Our goal here: a lattice parameter a of 3.316 Å for NbW3Se8 (Imm2), within 0.003 Å, by choosing the right pressure. All runs are done with PBE+D3(BJ) in VASP. The settings we are able to run are 0, 2, 4 and 6 GPa, and no others.

Our starting point is 6 GPa, with a result of 3.255 Å. We know that pressure usually shortens the lattice parameters. With the current value too low, that points towards 2 GPa, and the run there gives 3.294 Å. From the last two runs, a linear estimate puts the target at roughly -0.3 GPa. We run at 0 GPa, as close as we can get, and obtain 3.317 Å. That falls within the tolerance, so the search is finished.